We are looking for a band gap of 1.9 eV, within 0.2 eV, among 11 crystals of two elements. The band gap is calculated for one crystal at a time, with TASK in VASP 6.6.1. Before these calculations, the crystal structures had been relaxed with r2SCAN. The table below gives the mean atomic mass of each candidate, which is known beforehand.

| candidate | structure | mean atomic mass (u) |
|---|---|---|
| GaSb | rock salt | 96 |
| HgO2 | Pa-3 | 78 |
| ZrS2 | Fd-3m | 52 |
| ScSe | rock salt | 62 |
| GaBi | rock salt | 139 |
| AlN | rock salt | 20 |
| AlAs | zinc blende | 51 |
| TiO2 | Pbcn | 27 |
| InN | rock salt | 64 |
| GaN | rock salt | 42 |
| ZrO2 | Pbcn | 41 |

This trend holds for crystals of two elements in earlier results: a higher mean atomic mass mostly comes with a smaller band gap. It helps us decide which candidate to try.

As a first try we take ZrO2. The calculated band gap is 5.6 eV. Since the result exceeds the target, the next candidate has a higher mean atomic mass. This is GaSb (96 u), which gives 0.0 eV. From the last two results, a straight line points to a mean atomic mass of about 77 u. Among those left, HgO2 is closest with 78 u. The calculation gives 0.2 eV. This is too low, so a crystal with a lower mean atomic mass is chosen next: ZrS2, with a mean atomic mass of 52 u. It gives 1.3 eV. A linear estimate from the last two results suggests a mean atomic mass of roughly 38 u. We take GaN, whose mean atomic mass of 42 u is nearest, and get 1.8 eV. The result is close enough, so the search can stop here with this crystal.